In this exercise we ask at which biaxial strain in the (0001) plane the electronic permittivity of Zn3SeS2 (P3m1) reaches 6.59, within 0.01. We answer the question with PBEsol calculations in VASP. Keep in mind that runs are available only at 0, +1.2, +2.4 and +3.6 %, so the answer has to be one of these values.

As a starting point we take +3.6 %, and the result is 6.65.

Since the first run already sat at an end of the range and came out too high, the search can only move the other way. +2.4 % gives 6.59.

The result is within the accepted tolerance, so we can stop.